### Finding the strain along [100] under uniaxial stress that gives BaCaZrHfO6 (Pm) a chosen band gap

The question is which strain along [100] under uniaxial stress brings the band gap of BaCaZrHfO6 (Pm) to 5.446 eV within 0.006 eV. It is answered by runs with HSE06@PBE in GPAW. All calculations start from structures relaxed with r2SCAN. The available settings are limited to 0, +1, +2 and +3 %.

The first run is at 0 % and gives 5.373 eV. The first run used an end setting. Its result is too low. So the remaining candidates all lie on one side. The run at +2 % comes next. It yields 5.435 eV. The direction was right, but the step was too small. The next run is at +3 % and gives 5.463 eV. The results for +2 % and +3 % lie on either side of 5.446 eV. These are neighbouring settings. Neither falls within the tolerance. The closer result comes from +2 %: 5.435 eV. A straight line between them would reach 5.446 eV near +2.4 %.